# Finding a wanted maximum zone-centre phonon frequency without LO shift among crystals that contain manganese

This search asks which of 11 crystals that contain manganese has a maximum zone-centre phonon frequency without LO shift of 268.75 cm⁻¹ to within 20.00 cm⁻¹. Candidates are calculated one by one with PET-OMat-S, using UPET 0.3.1.

From earlier calculations, the candidates have the following mean nearest-neighbour distances.

\begin{tabular}{lr}
\hline
candidate & mean nearest-neighbour distance (Å) \\
\hline
MnAgO2 (P6\_3/mmc) & 2.07 \\
MnNi4Ge3 (Im-3m) & 2.54 \\
Y2MnFeO6 (P-6m2) & 2.02 \\
MnSnO3 (R3c) & 2.09 \\
Mn3RuSe8 (R-3) & 2.41 \\
LuMnIn2Ni4 (R-3m) & 2.60 \\
MnZn2NiTe4 (Pmm2) & 2.60 \\
Mn4Al5Co (P4/mmm) & 2.57 \\
MnFe2CoNi8 (Pmm2) & 2.48 \\
Cs4MnNi3F12 (R-3m) & 2.26 \\
Mn2Fe2Ni (I4mm) & 2.43 \\
\hline
\end{tabular}

Among crystals that contain manganese, a larger mean nearest-neighbour distance has in earlier results mostly gone with a lower maximum zone-centre phonon frequency without LO shift, and we use this to pick the next candidate.

Our first choice is MnNi4Ge3, with a result of 247.39 cm⁻¹. Since the value is too low, we move to Mn2Fe2Ni, which has a smaller mean nearest-neighbour distance (2.43 Å). The result is 258.07 cm⁻¹. This crystal meets the target of 268.75 cm⁻¹, so the search stops after two runs.